The aim is to find the strain along [010] under uniaxial stress at which HfGeO4 (Cmmm) has a volume per atom of 11.41 Å³ within 0.01 Å³, using PBE calculations in VASP 6.6.1. Runs are available only at -0.75, 0, +0.75 and +1.5 %.

We begin at 0 % and obtain 11.26 Å³.

The last result is too low. Given that stretching a crystal usually gives it more volume, the search continues with +1.5 %. The result there is 11.41 Å³. This meets the target of 11.41 Å³ within the allowed deviation. No further runs are needed.